The question was which of 15 crystals that contain lead has a longitudinal speed of sound of 3.028 km/s, to within 0.100 km/s. I calculated the longitudinal speed of sound for one candidate at a time with PET-OMat-S in UPET.

For each candidate, the mean nearest-neighbour distance is known from earlier work, and I've listed it below.

<table>
<tr><th>candidate</th><th>mean nearest-neighbour distance (Å)</th></tr>
<tr><td>BaMnPb2 (I4/mmm)</td><td>3.146</td></tr>
<tr><td>Si5Pb3 (Pmm2)</td><td>2.504</td></tr>
<tr><td>CoWPb2O6 (Fm-3m)</td><td>2.146</td></tr>
<tr><td>Si4Pb (R3m)</td><td>2.422</td></tr>
<tr><td>InPb (R-3m)</td><td>3.453</td></tr>
<tr><td>CoSnPb (Ima2)</td><td>2.783</td></tr>
<tr><td>LaPbBi2 (P4/mmm)</td><td>3.513</td></tr>
<tr><td>TiCuPbH6 (F-43m)</td><td>1.882</td></tr>
<tr><td>Si5GePb2 (Cmm2)</td><td>2.486</td></tr>
<tr><td>Sn2Pb3Se3S2 (Cm)</td><td>2.893</td></tr>
<tr><td>V2SnPbH2 (Pmm2)</td><td>2.209</td></tr>
<tr><td>Si5Pb (P3m1)</td><td>2.409</td></tr>
<tr><td>GeSnPbC (Pmm2)</td><td>2.393</td></tr>
<tr><td>SnPb5Se3S3 (Cm)</td><td>2.966</td></tr>
<tr><td>MgPb2Te2Se (I4/mmm)</td><td>2.891</td></tr>
</table>

Among crystals that contain lead, a larger mean nearest-neighbour distance usually goes with a lower longitudinal speed of sound, at least in earlier results. That steered which candidates I picked. First up was Si4Pb, at 4.951 km/s. With the result too high, I turned to InPb, which has a larger mean nearest-neighbour distance (3.453 Å), and obtained 2.260 km/s. Drawing a straight line through the two latest results gives about 3.159 Å for the mean nearest-neighbour distance. BaMnPb2, at 3.146 Å, is the nearest of the remaining crystals, and its result was 2.279 km/s. The value falls short, which calls for a smaller mean nearest-neighbour distance. CoSnPb, with 2.783 Å, gave 3.397 km/s. A linear estimate from the last two points suggests a mean nearest-neighbour distance of roughly 2.903 Å. The closest remaining candidate is Sn2Pb3Se3S2 at 2.893 Å, which gave 2.894 km/s. A straight line through the last two results puts the target at a mean nearest-neighbour distance of about 2.864 Å. Of those left, MgPb2Te2Se comes nearest with 2.891 Å, and it gave 3.017 km/s. So the answer is MgPb2Te2Se, at 3.017 km/s, found in six runs.